**Finding a crystal with a chosen band gap among crystals that contain sodium**

This search goes through 10 crystals that contain sodium to find one with a band gap of 5.1 eV within 0.1 eV. The calculations use PBE0 in VASP, one crystal at a time. These calculations start from structures that had previously been relaxed with r2SCAN.

To guide the choice, the table below gives the known mean atomic mass of every candidate.

```
candidate           mean atomic mass (u)
Na3CrCl6 (P-31c)                      33
NaAgCl2 (P3m1)                        50
K2Na2Cl2O (I4/mmm)                    30
NaAgCl2 (R-3m)                        50
NaAsCO (R3m)                          31
NaCl (rock salt)                      29
Na4HgAs2 (R-3m)                       63
K2Na2I2O (I4/mmm)                     56
NaPCO (R3m)                           20
NaIn2AgSe4 (Pc)                       85
```

Earlier results for crystals that contain sodium show that those with a higher mean atomic mass mostly have a smaller band gap. This guides the choice of the next candidate.

The first candidate is NaCl, and its band gap comes out as 7.3 eV. This is too high, so a crystal with a higher mean atomic mass is next: K2Na2I2O, whose mean atomic mass is 56 u. It gives 3.4 eV. Since the value is too low, the next candidate is Na3CrCl6, with a lower mean atomic mass of 33 u. Its result is 5.1 eV. It matches the target of 5.1 eV within the tolerance, and the search stops after three runs.